Matching a wanted minimum direct gap within crystals that contain silicon

Using PBEsol in FLEUR, we calculate the minimum direct gap of 11 crystals that contain silicon one after the other until one of them comes within 0.070 eV of 1.354 eV. All structures used here were first relaxed with PBE. Below are the candidates together with their known mean atomic mass.

| candidate | mean atomic mass (u) |
|---|---|
| GeSiC2 (P-4m2) | 31 |
| SiSnC2 (P-4m2) | 43 |
| ZrSiO4 (Cmmm) | 31 |
| ZrSiC2 (P3m1) | 36 |
| SiSn (P3m1) | 73 |
| SiGe (Pmna) | 50 |
| SiGe (Pmma) | 50 |
| HfSiC2 (P6_3mc) | 58 |
| SiC (zinc blende) | 20 |
| Si3Ge (P-4m2) | 39 |
| Mg2SiSnN4 (I-4) | 31 |

In crystals that contain silicon, as earlier results show, the minimum direct gap mostly decreases as the mean atomic mass becomes higher. This served as our guide in the search.

First we calculate SiSn and obtain 0.293 eV. The result is below the target. We therefore pick HfSiC2, whose mean atomic mass is lower at 58 u, and obtain 1.008 eV. Since the value is too low, the next choice is SiGe (Pmna), with a lower mean atomic mass of 50 u. Its result is 0.504 eV. Against expectation, SiGe (Pmna) took us further from the target. The mean atomic mass is clearly not the only factor, so we keep searching. To bring the value up, we take Si3Ge, which has a lower mean atomic mass (39 u). This gives 0.567 eV. The last result falls short, so we go to ZrSiO4, where the mean atomic mass is lower (31 u). The calculation gives 1.328 eV. That matches the target of 1.354 eV, and the search stops after five runs.